Which of 11 crystals of space group Pm comes to a maximum zone-centre phonon frequency without LO shift of 274.30 cm⁻¹, within 20.00 cm⁻¹? Calculations with MACE-MPA-0+D3(BJ) in MACE, made one candidate at a time, answer this. I list below the volume per atom of the candidates, as known from earlier calculations.

| candidate | volume per atom (Å³) |
|---|---|
| Mo4Te6SeS | 23.201 |
| ZnCd2SnO4 | 15.010 |
| MgZn2CdSe4 | 25.075 |
| In3SbAs2 | 30.626 |
| Bi2Sb2Te3Se3 | 30.057 |
| Bi5Sb3Se12 | 27.704 |
| Ga8Te2Se5S | 25.696 |
| ZrHfPb2O6 | 14.654 |
| ZrTi2Pb3O9 | 13.584 |
| WMoSe2S2 | 18.905 |
| In7BAs2P6 | 24.523 |

For crystals of space group Pm, earlier results indicate that the maximum zone-centre phonon frequency without LO shift is mostly lower where the volume per atom is larger. I chose the candidates accordingly. I began with In7BAs2P6, which gave 519.06 cm⁻¹. This is too high, so I turned to a crystal with a larger volume per atom: In3SbAs2, whose volume per atom is 30.626 Å³. It gave 217.21 cm⁻¹. A straight line through the last two results put the target at a volume per atom of about 29.472 Å³. Of the remaining candidates, Bi2Sb2Te3Se3 came nearest (30.057 Å³) and gave 179.65 cm⁻¹. The result for Bi2Sb2Te3Se3 moved away from the target, against the rule of thumb, so the volume per atom is not all that counts. As the result was below the target, the next candidate needed a smaller volume per atom. Bi5Sb3Se12, with 27.704 Å³, gave 198.09 cm⁻¹. To bring the value up, I chose Ga8Te2Se5S, whose volume per atom is smaller at 25.696 Å³. Its result was 290.80 cm⁻¹. This crystal is the one that was sought, and the search ended after five runs.